Calculations with MACE-MPA-0 in MACE determine at which pressure the volume per atom of Al2Ga2InSb5 (Imm2) comes to 28.15 Å³ within 0.10 Å³. The available settings are limited to 0, 2, 4 and 6 GPa.

At 0 GPa, the first calculation yields 30.99 Å³. So far the result is too high. From physics, pressure lowers the volume per atom. This points to 2 GPa, and the run gives 29.85 Å³.

The value moves toward the target but does not reach it. We go further, to 4 GPa, and obtain 28.92 Å³. From a straight line through the two most recent runs, the target lies at roughly 5.7 GPa. At 6 GPa, the closest available setting, we find 28.13 Å³. The result meets the target of 28.15 Å³ within the tolerance, so the search stops after four runs.